# Tuning the density of ScIn3N4 (Pm-3m) by biaxial strain in the (001) plane

Calculations with PBE in SIESTA are used to find the biaxial strain in the (001) plane that gives ScIn3N4 (Pm-3m) a density of 7.288 g/cm³, with a tolerance of 0.020 g/cm³. Runs are available at -4.5, -3, -1.5 and 0 % and at no intermediate or further settings.

A first run at 0 % results in 7.154 g/cm³. The result so far is too low. Since stretching a crystal usually lowers its density, the next run used −3 %, which gave 7.400 g/cm³.

A straight line through the last two runs reaches the target at about −1.6 %. The nearest available setting is −1.5 %, which gives 7.274 g/cm³. This is sufficiently close to the target of 7.288 g/cm³, so the search ends after three runs.